### V3IrO6 (R3m): volume per atom as controlled by biaxial strain in the (0001) plane

The aim is to find the biaxial strain in the (0001) plane at which V3IrO6 (R3m) has a volume per atom of 21.197 Å³ (tolerance 0.010 Å³). Calculations were run with PBE in VASP 6.6.1. The available settings are limited to -3, -1.5, 0, +1.5 and +3 %.

Run 1 is at 0 % and gives 21.019 Å³.

The result is under the target, but one run alone gives no direction. At −1.5 %, the value is 21.098 Å³.

Drawing a straight line through the last two results puts the target near −3.4 %. At −3 %, the nearest setting available, the value is 21.195 Å³.

The value is accepted, being within the tolerance, and the search ends.